For TiWO5 (Pm), we search for the pressure that brings the lattice parameter a to 6.1582 Å, accepting any result within 0.0050 Å. All runs use PET-OMat-S in UPET. Runs are available at 0, 2.5, 5 and 7.5 GPa and at no other settings.

The search opens with a run at 0 GPa, which gives 6.1736 Å. The value obtained so far is too high. Since pressure usually shortens the lattice parameters, the next run uses 5 GPa, which gives 6.1240 Å. Drawing a straight line through the last two points puts the target near 1.6 GPa. We run the closest available setting, 2.5 GPa, and obtain 6.1485 Å. No setting reaches the target of 6.1582 Å. It lies between the results for the neighbouring settings 0 GPa and 2.5 GPa, but neither is within the tolerance. The closest is 2.5 GPa, with 6.1485 Å. A straight line between the two results would reach the target at about 1.5 GPa.